**Finding the pressure at which MgSnO2 (P4mm) reaches a target mean nearest-neighbour distance**

To find the pressure at which the mean nearest-neighbour distance of MgSnO2 (P4mm) is 2.0278 Å, within 0.0010 Å, I ran a series of calculations with LDA in SIESTA 5.4.2. Bear in mind that the calculations can be set up at 0, 2, 4 and 8 GPa and at no other settings.

I started at 8 GPa and got 2.0244 Å. Since the value was too low and pressure usually brings the atoms closer together, the sensible next step was 4 GPa. It gave 2.0315 Å. The search ended without a match. The target of 2.0278 Å lies between the results for the neighbouring settings 4 GPa and 8 GPa, but neither comes within the tolerance. 8 GPa is the closer one, giving 2.0244 Å. Interpolating linearly between the two, the target would be reached at about 6.1 GPa.